# Screening crystals that contain aluminium for a crystal with a given density

Target: a density of 4.403 g/cm³, with a tolerance of 0.300 g/cm³. Candidates: 16 crystals that contain aluminium. Each is calculated in turn with r2SCAN in the unnamed code.

For each candidate, the mean atomic mass is known in advance:

| candidate | structure | mean atomic mass (u) |
|---|---|---|
| Al3In2N5 | R-3m | 38.06 |
| ScAl2N3 | P3m1 | 23.49 |
| TaAlCuAg | P4mm | 94.84 |
| TaCrAlC | P6_3mc | 67.98 |
| Al2In2As3P | P1 | 67.42 |
| AlPt2O4 | spinel | 68.73 |
| Ti3Al2MoN2 | P3m1 | 40.19 |
| ZnAl4As4Se | R3m | 55.20 |
| Al2In2Sb3As | Imm2 | 90.48 |
| Al3CoNi2 | P-3m1 | 42.88 |
| AlGaPN | I-4m2 | 35.42 |
| AlGa5N6 | R3 | 38.30 |
| Hf3AlC2 | P6_3/mmc | 97.75 |
| Al3Co8Si5 | P1 | 43.30 |
| AlCuRh2 | P4/mmm | 74.09 |
| Al2CuMo2 | I4mm | 61.88 |

Earlier results for crystals that contain aluminium show that those with a higher mean atomic mass mostly have a higher density. We use this to guide the choice.

First up is Al3In2N5, which gives 6.331 g/cm³.

The last value is too high. A lower mean atomic mass points to ScAl2N3, at 23.49 u, which gives 3.337 g/cm³.

A straight line through the last two results puts the target at a mean atomic mass of about 28.68 u. Of the remaining candidates, AlGaPN comes closest, with 35.42 u, and gives 4.549 g/cm³.

The result is close enough to 4.403 g/cm³, so we have found the crystal we were after.